### The pressure at which InTe (rock salt) attains a chosen volume per atom

Using GPAW 26.7.0 with PBEsol+D3, we looked for the pressure at which InTe (rock salt) attains a volume per atom of 27.9 Å³, accepting results within 0.1 Å³. Runs are available at 0, 1, 2 and 4 GPa and at no other settings.

At 0 GPa, the starting point, the result is 28.5 Å³. The value so far is too high. Since pressure lowers the volume per atom, the next run moved to 1 GPa, which gave 27.9 Å³. This meets the target of 27.9 Å³ within the tolerance, which concludes the search.